This search varies the strain along [110] under uniaxial stress for FeSi (P2_13) until its mean nearest-neighbour distance comes within 0.0006 Å of 2.2422 Å. Each run uses PET-MAD-S 1.6+D3(BJ) in UPET. Runs are possible only at -1.5, 0, +1.5 and +3 %.

We start at 0 % and get 2.2462 Å. The value so far is too high. Since stretching a crystal usually moves its atoms apart, the next run uses −1.5 %. It gives 2.2421 Å. That is within the tolerance. The search ends after two runs. To reach 2.2422 Å exactly, interpolation suggests a setting of about −1.46 %.